Which crystal fits? A target formation energy among crystals of space group R3m that contain nitrogen

We search 12 crystals of space group R3m that contain nitrogen for a formation energy of 0.218 eV/atom, within 0.040 eV/atom. Each candidate needs its own calculation. These use MS2 in VASP 6.6.1. We start from known values. The table shows the mean nearest-neighbour distance of each candidate, taken from earlier calculations.

| candidate | mean nearest-neighbour distance (Å) |
|---|---|
| GaInAsN | 2.2409 |
| ScAl2In2N5 | 1.9930 |
| TiWCN | 2.1220 |
| YGaN2 | 2.0244 |
| ScInN2 | 2.1223 |
| GaInN2 | 1.9851 |
| ScAl2Ga2N5 | 1.9269 |
| AlGaAsN | 2.0563 |
| GaAlN2 | 1.8956 |
| InAlN2 | 1.9467 |
| AlInAsN | 2.1275 |
| Y2ScAl2N5 | 2.0206 |

Among crystals of space group R3m that contain nitrogen, a larger mean nearest-neighbour distance mostly goes with a higher formation energy. This is known from earlier results. It guides the choice of candidates.

We start with YGaN2. The result is -0.848 eV/atom.

The result is below the target. The next candidate should have a larger mean nearest-neighbour distance. We take GaInAsN, whose mean nearest-neighbour distance is 2.2409 Å. It gives 0.211 eV/atom.

The result is close enough to the target. This crystal is the answer.